We run UPET with PET-OMat-S on In6As5P (Cm) and change the share of In replaced by Al until the volume per atom lands on 24.31 Å³, within 0.20 Å³. The settings we can actually compute are 0, 33.3, 66.7, 83.3 and 100 %, and that is the full list.

We begin with 83.3 %, which gives 23.95 Å³. That lands below the target. To see which way to go, we run a second time at 100 % and get 23.07 Å³. We went the wrong way, so the next run is at 66.7 %, on the other side. It gives 24.85 Å³. No setting does the job. The neighbours 66.7 % and 83.3 % bracket 24.31 Å³, but both miss the tolerance. Of the two, 83.3 % gets nearest, with 23.95 Å³. Interpolating linearly between them, we would hit 24.31 Å³ at about 77 %.